The search covers 13 crystals of space group P6_3mc and looks for an elastic constant C11 of 98.47 GPa, allowing 10.00 GPa. Candidates are calculated singly with SevenNet-l3i5, using SevenNet. The table below lists the mean nearest-neighbour distance of each candidate, as known from earlier calculations.

```
candidate	mean nearest-neighbour distance (Å)
VSiC2	1.894
CdO	2.231
Mg2Hf3O8	2.063
TiSiO4	1.663
Mg2Ge3O8	1.935
MgO	1.996
CaCdGeP2	2.615
ScCdGe	2.770
LaAuPb	3.015
MoSiC2	1.917
MgCd4O5	2.156
Ga2InAs3	2.535
CuO	1.956
```

The choice is guided by earlier results for crystals of space group P6_3mc, where the elastic constant C11 is mostly lower when the mean nearest-neighbour distance is larger.

1. The first candidate is Mg2Hf3O8, whose elastic constant C11 comes out as 294.55 GPa.
2. Since the result lies above the target, a crystal with a larger mean nearest-neighbour distance is taken next: ScCdGe, at 2.770 Å, which gives 102.87 GPa.

Since the result lies within the tolerance around the target of 98.47 GPa, this crystal is the one sought, and the search is complete.